The task: find the pressure that gives MgAl2O4 (spinel) a minimum direct gap of 5.401 eV, within 0.010 eV. We use PBE+D3 in Quantum ESPRESSO. We use crystal structures that PBEsol relaxed beforehand. The available runs use 0, 1.5, 3 and 4.5 GPa, and nothing lies in between.

The search begins at 0 GPa, which gives 5.369 eV.

The search starts at the end of the available range, but the value there is too low. As a result, every remaining candidate lies on one side, and 3 GPa comes next. It yields 5.514 eV.

Between 0 GPa and 3 GPa the value crosses the target, so we calculate at 1.5 GPa next and find 5.442 eV.

Neither 0 GPa nor 1.5 GPa reaches the target within the tolerance, although their results lie on either side of 5.401 eV, and no setting exists between them. The search therefore reports 0 GPa, the closer of the two, with 5.369 eV. Connecting the two results by a straight line gives about 0.7 GPa for the target.

All runs from the steps above appear in the table below, in the sequence in which they take place.

| pressure (GPa) | minimum direct gap (eV) |
|---|---|
| 0 | 5.369 |
| 3 | 5.514 |
| 1.5 | 5.442 |